This entry searches 11 crystals that contain oxygen for a minimum direct gap of 4.823 eV within 0.100 eV, calculating one candidate at a time by HSE06@PBE in GPAW. The structures used here had been relaxed beforehand with PBE, not with the method of the calculations themselves.

Each candidate's mean atomic mass is given below. These values are known before the search starts.

```
candidate,mean atomic mass (u)
Li4H3IO3 (P2_1/m),18.7
BaCaSn2O6 (Fm-3m),51.1
Pb2Bi2O5 (P2_1/c),101.4
TaInSn2O6 (P4/mmm),62.9
MgZnO2 (Pmmn),30.4
Ta3NbO10 (Pmm2),56.8
ZrSi2O6 (C2),27.0
BaSrAs4O12 (P2/m),39.8
Mg3Zn2O5 (C2/m),28.4
NaCa2Ta3O10 (P4/mmm),50.4
YAsO4 (I4_1/amd),38.0
```

Among crystals that contain oxygen, a higher mean atomic mass has mostly gone with a smaller minimum direct gap in earlier results. I let this guide which candidate to try.

1. Beginning with NaCa2Ta3O10, I get 4.461 eV.
2. The result stays under the target, so the next candidate should have a lower mean atomic mass. For YAsO4, with 38.0 u, I get 5.618 eV.
3. Since the result lies above the target, I choose a candidate with a higher mean atomic mass. It is BaSrAs4O12 (39.8 u), and the result is 4.986 eV.

After three runs, I have not found a suitable crystal. The results and the search rule place the mean atomic mass of the wanted crystal between 39.8 u and 50.4 u, and no candidate left untried lies in that interval. The nearest value I obtained was 4.986 eV, for BaSrAs4O12.